The goal: among 11 crystals that contain niobium, find a Young's modulus of 223.73 GPa. Within 10.00 GPa is fine. The Young's modulus comes from PET-MAD-S 1.6, run in UPET, candidate by candidate.

Earlier calculations gave the formation energy for every candidate. The table lists them.

```
candidate    structure  formation energy (eV/atom)
NbV2CN2           Immm                      -0.982
NbVSiC             R3m                      -0.492
Ti3Nb3Al2C4       P3m1                      -0.830
TaNb         CsCl type                      -0.006
TaNbC2            P3m1                      -0.717
Nb3Cu             Cmmm                       0.061
Nb2AsP           P-6m2                      -0.962
TaNb3WC5           R3m                      -0.526
Zr2TiNbN4        P-6m2                      -1.775
NbMoCN            Pmm2                      -0.678
NbAlC              R3m                      -0.301
```

Here is a useful trend. Among crystals that contain niobium, when the formation energy is higher, the Young's modulus is mostly lower. Earlier results show this. We follow it. Start with TaNb3WC5. It comes out at 343.33 GPa. The value is too high, so we move to a higher formation energy. We take TaNb (-0.006 eV/atom) and get 73.00 GPa. A linear estimate from the last two results says: formation energy near -0.296 eV/atom. The nearest candidate left is NbAlC, with -0.301 eV/atom. Result: 223.18 GPa. Good. This is the crystal we wanted.